The aim of this part was to find the pressure at which the change in volume per atom of WMoTe4 (P-6m2) reached −9.23 %, within 0.40 %. To answer this, calculations were run with rev-vdW-DF2 in CP2K. The only settings at which runs could be carried out were 1.5, 3, 4.5 and 6 GPa.

The search began at 1.5 GPa, with a result of −3.58 %. Since the first run had been at the end of the available settings and its value was too high, the remaining candidates all lay on one side. Running 4.5 GPa next gave −8.36 %. The direction was right but the step was too small. A run further on, at 6 GPa, gave −10.20 %. Although the target of −9.23 % fell between the results of 4.5 GPa and 6 GPa, neither of these neighbouring settings came within the tolerance, so the search found no setting. The nearest result was −8.36 %, obtained with 4.5 GPa. Linear interpolation placed the target at roughly 5.2 GPa.